We determine the thickness of a film with (110) faces at which HgSe (zinc blende) has a minimum direct gap of 1.3 eV. The tolerance is 0.1 eV. Calculations use PBEsol+D3 as implemented in PySCF. All structures had been relaxed with r2SCAN before these calculations. Calculations are available only at 4.3, 6.5, 8.7 and 10.9 Å.

Our first run uses 10.9 Å and returns 0.4 eV. At the edge of the available range, the first setting gives a value below the target. The search is thus restricted to one side. Setting 6.5 Å is tried next and yields 0.8 eV. We are moving in the right direction. The step was too small, so we try 4.3 Å. The result is 1.3 eV. This agrees with the target within the tolerance, and the search ends.

The runs described above are collected below in the order performed.

```
thickness (Å)  minimum direct gap (eV)
10.9                               0.4
6.5                                0.8
4.3                                1.3
```